We look for the thickness of a hydrogen-capped film with (10-10) faces at which the ionisation energy of SiGe2Sn (P6_3mc) reaches 4.814 eV within 0.030 eV, and answer this with PBEsol calculations in VASP 6.6.1. The available settings are 3.6, 7.1, 10.7 and 14.3 Å, and no others.

A first calculation at 10.7 Å gives 4.350 eV.
This lies below the target, and a single run does not show which way to go, so we make a second run at 14.3 Å, which gives 4.276 eV.
We reverse direction and run at 7.1 Å, since the last step leads away from the target. This yields 4.491 eV.
The last step goes the right way but not far enough, so we continue to 3.6 Å and obtain 4.803 eV.
The value falls within the tolerance, and the search concludes here.